You wanted to know what share of Pt replaced by Pd brings the volume per atom of PtSi (Pnma) to 14.91 Å³, give or take 0.02 Å³. I ran r2SCAN calculations in the unnamed plane-wave code to find out. I should mention that I'm limited to 0, 25, 50, 75 and 100 %, and runs at any other setting aren't possible.

The first run, at 0 %, gave 15.08 Å³. The first run used a setting at one end of the range, and its result was too high. That leaves only the settings on one side, so I tried 25 % next, which gave 15.00 Å³. A straight line through the last two runs reaches the target at about 53 %. The nearest available setting is 50 %, which gave 14.92 Å³. That falls within the tolerance, so no further runs were needed.